Out of 12 crystals that contain aluminium we seek one whose Young's modulus is 259 GPa to within 5 GPa, computing the Young's modulus for one candidate at a time with PET-OMat-S in UPET 0.3.1.

The volume per atom of each candidate is known from earlier calculations and is listed in the table below.

```
candidate      structure  volume per atom (Å³)
TiNbAl2Cu4          Pmm2                  14.2
AlGa5As4P2            P1                  22.7
Sc4AlGa3N8          P3m1                  13.0
Ti2Al5Pt              P2                  15.9
HfAlAu      half-Heusler                  20.7
Al2Ni7Ge2          P-6m2                  12.3
Al4GaInN6             Cm                  11.6
Al5GaAsP5           Pmm2                  21.3
Sc2AlFeO6             R3                  10.7
ZnAl3Pd12         P4/mmm                  14.9
AlCuAg2               Cm                  15.5
Al5GaInAs7            Cm                  24.3
```

For crystals that contain aluminium, earlier results suggest that the volume per atom and the Young's modulus mostly move in opposite directions. Candidates with a larger volume per atom are therefore expected to have a lower Young's modulus. We start with Al5GaInAs7. Its Young's modulus comes out as 92 GPa. Since the value is too low, the next crystal should have a smaller volume per atom. The choice is Al4GaInN6, at 11.6 Å³, and it yields 257 GPa. This crystal is the one that was looked for, so the search ends here.